The goal is an elastic constant C13 of 117.91 GPa, within 3.00 GPa. The candidates are 11 crystals that contain copper. We compute them one by one using PBEsol in the unnamed plane-wave code. Here is the volume per atom of each candidate. We know these from earlier calculations.

| candidate | structure | volume per atom (Å³) |
|---|---|---|
| CuAgCl2 | P3m1 | 21.277 |
| LiTaCu2Se4 | P-42m | 24.146 |
| ZnCu2GeSe4 | I-42m | 21.398 |
| GaCuHg2S4 | I-4 | 21.506 |
| NbCo2Cu | P4/mmm | 12.207 |
| CoNiCu | P3m1 | 10.684 |
| BaCuSn3 | I4mm | 25.983 |
| Zr3Al3Cu2Rh | P-62m | 16.465 |
| CuInS2 | I-42d | 20.752 |
| Ga3CuP2Se2 | P-4m2 | 20.772 |
| Tl2CuAgTe4 | I-4 | 32.333 |

Earlier results for crystals that contain copper show a trend. Those with a larger volume per atom mostly have a lower elastic constant C13. We use this to guide the choice.

1. We calculate ZnCu2GeSe4 first and get 58.36 GPa.
2. Too low. We move to NbCo2Cu, whose volume per atom is smaller at 12.207 Å³. That gives 142.10 GPa.
3. Fit a line through the two latest results. It suggests a volume per atom of roughly 14.862 Å³. Among the rest, Zr3Al3Cu2Rh is closest with 16.465 Å³. That gives 116.76 GPa.

This meets 117.91 GPa within the tolerance. So the search has found its crystal.